Screening crystals of four elements by effective hole mass

Calculations with PBEsol in SIESTA 5.4.2, made for one candidate at a time, are to find which of 8 crystals of four elements has an effective hole mass of 0.691 mₑ, within 0.080 mₑ.

Previous calculations provide the band gap for all candidates.

```json
[
  {"candidate": "ZrSi3Ge2N8", "structure": "R-3m", "band gap (eV)": 0.6},
  {"candidate": "Li2Cu2TeSe", "structure": "P4mm", "band gap (eV)": 0.9},
  {"candidate": "AlTlAsP", "structure": "Cc", "band gap (eV)": 0.5},
  {"candidate": "In2CdSe2S2", "structure": "C2", "band gap (eV)": 1.1},
  {"candidate": "BaZr2PbO6", "structure": "Amm2", "band gap (eV)": 3.3},
  {"candidate": "Sc2AlInO6", "structure": "Cm", "band gap (eV)": 3.5},
  {"candidate": "HfSiSn2O8", "structure": "P-1", "band gap (eV)": 2.1},
  {"candidate": "Sr2VGaO6", "structure": "Fm-3m", "band gap (eV)": 1.5}
]
```

Among crystals of four elements, a larger band gap has mostly gone together with a larger effective hole mass in earlier results, and the choice of candidates follows this trend.

For AlTlAsP, the first candidate, the calculated effective hole mass is 0.105 mₑ.

Too low a result calls for a larger band gap. The choice falls on In2CdSe2S2, whose band gap is 1.1 eV, and it gives 0.249 mₑ.

The value falls short of the target, so the search moves to a larger band gap, taking Sr2VGaO6 (1.5 eV). Its result is 1.109 mₑ.

Across three runs, the search narrowed the band gap of the wanted crystal to the interval from 1.1 eV to 1.5 eV, as the results and the guiding rule require. The candidate list holds no untried crystal in that interval, and the search ends without a result. The closest value obtained was that of Sr2VGaO6, 1.109 mₑ.